For NbC (rock salt), I searched for the pressure that gives a bulk modulus of 346.94 GPa within 2.00 GPa, using PBEsol in VASP. Only 0, 2.5, 5 and 7.5 GPa can be run, and nothing in between.

First run, at 0 GPa: 321.80 GPa. Result of the first run is too low, and it was taken at the outermost setting. The search therefore continues on the only side left, with 5 GPa, giving 342.79 GPa. Continuing in the same direction to 7.5 GPa gives 353.14 GPa. Between 5 GPa and 7.5 GPa there is no other available setting, and the target, 346.94 GPa, lies between their results without either one being within the tolerance. 5 GPa comes closest with 342.79 GPa. Interpolating linearly gives roughly 6.0 GPa for the target.